We looked for a crystal with a mean nearest-neighbour distance of 1.45 Å, give or take 0.03 Å, among 14 crystals that contain oxygen. Candidates were calculated one by one with MACE-MPA-0 in MACE.

The candidates and their known values of mean atomic mass are listed below.

| candidate | mean atomic mass (u) |
|---|---|
| ZrTiSi2O8 (P1) | 26.94 |
| HfSiGeSnO8 (Cmm2) | 43.83 |
| AlGaO3 (R3c) | 28.94 |
| BaSrScTaO6 (P4_2/mmc) | 54.69 |
| Hf2TiSiO8 (Pm) | 46.74 |
| MgMnRh4O8 (F-43m) | 44.21 |
| SiCO4 (P1) | 17.35 |
| ZrTiPb2O6 (Amm2) | 64.95 |
| SiSn3O8 (Pmm2) | 42.68 |
| AgBiO2 (P6_3/mmc) | 87.21 |
| Sc2CuPbO6 (P-6m2) | 45.67 |
| HfSi2GeO8 (P222_1) | 36.27 |
| YH3O3 (P6_3/m) | 19.99 |
| Cs2TaNbO6 (P4/mmm) | 63.57 |

Since earlier results for crystals that contain oxygen show a higher mean atomic mass mostly going with a larger mean nearest-neighbour distance, the search follows that pattern when choosing candidates.

1. First up is MgMnRh4O8. Its mean nearest-neighbour distance comes out at 2.06 Å.
2. Too high. We move to a lower mean atomic mass and try SiCO4 (17.35 u), which gives 1.46 Å.

That matches the target of 1.45 Å, so the search ends here.